To find which of 11 crystals that contain niobium reached a maximum zone-centre phonon frequency without LO shift of 252.8 cm⁻¹, within 20.0 cm⁻¹, candidates were calculated singly with MACE-MPA-0 in MACE.

The table below shows the mean nearest-neighbour distance for every candidate, taken from earlier calculations.

```
candidate   structure  mean nearest-neighbour distance (Å)
NbNi2Si2       I4/mmm                                 2.35
TiNbVN3          P3m1                                 2.09
Zr3NbO8         P-4m2                                 2.08
Nb4CrN5         P-6m2                                 2.20
NbMo3            R-3m                                 2.76
NbSi3O8          Cmmm                                 1.85
Hf2Ti2NbC5       Imm2                                 2.22
Hf3Nb2C5         R-3m                                 2.29
ZrNbPb2O6      P4/mmm                                 2.23
Nb2Mo3           C2/m                                 2.76
TiNbCN           Pmm2                                 2.21
```

Previous calculations on crystals that contain niobium had shown a tendency for the maximum zone-centre phonon frequency without LO shift to be lower when the mean nearest-neighbour distance was larger. That tendency guided which candidate came next.

The first candidate was Hf3Nb2C5, with a maximum zone-centre phonon frequency without LO shift of 686.8 cm⁻¹. Since the value was above the target, NbMo3 was tried next, with a larger mean nearest-neighbour distance of 2.76 Å. The result was 243.9 cm⁻¹. With that result, the search had found its crystal after two runs.